# How a crystal with a target work function is picked out from films with (110) faces

Among 9 films with (110) faces, the one with a work function of 3.177 eV is to be found, to within 0.050 eV. The candidates are calculated one at a time in GPAW 26.7.0 with r2SCAN. Earlier calculations have provided the mean nearest-neighbour distance of all candidates. They are collected in the following table.

```
candidate	crystal structure	film	mean nearest-neighbour distance (Å)
AlCuRu(110)	half-Heusler	9.9 Å	2.4468
VWSi2Ge2(110)	P4/mmm	4.6 Å	2.5250
Ti2Rh2SbAs(110)	–	8 Å, Sb at the surface	2.4997
NaBi(110)	P4/mmm	19.2 Å	3.2877
Li(110)	bcc	14.6 Å	2.9494
CdAg(110)	CsCl type	9.4 Å	2.9030
TiTaSi4(110)	F222	8.3 Å	2.5117
TaVRu2(110)	P4/mmm	4.1 Å	2.5348
HfO2(110)	P4_2/mnm	3.5 Å	2.0457
```

Among films with (110) faces, a larger mean nearest-neighbour distance has mostly been found together with a smaller work function in earlier results. The search is guided by this rule.

A value of 5.963 eV is obtained for HfO2(110), the first candidate. A larger mean nearest-neighbour distance should bring the value down, so NaBi(110) is chosen, with 3.2877 Å. Its result is 3.088 eV. This result is too low, so a crystal with a smaller mean nearest-neighbour distance is chosen next: Li(110), whose mean nearest-neighbour distance is 2.9494 Å. It gives 3.201 eV. The crystal that was sought has thus been found.